# Finding the strain along [001] under uniaxial stress that sets the minimum direct gap of ZrHfO4 (P-4m2)

This search looks for the strain along [001] under uniaxial stress at which the minimum direct gap of ZrHfO4 (P-4m2) comes to 6.20 eV, within 0.02 eV. Each run uses HSE06@PBE in GPAW. These calculations start from structures relaxed with a different method, PBEsol. Only the values -3, -2, -1 and 0 % can be sampled in the calculations.

At -1 %, the first run gives 6.32 eV. The result is above the target. A single run cannot show the direction, so the next run is at 0 %. It gives 6.40 eV. The last change moved the value away from the target. At -2 %, on the other side, the result is 6.19 eV. This result lies close enough to the target of 6.20 eV. The search stops after three runs.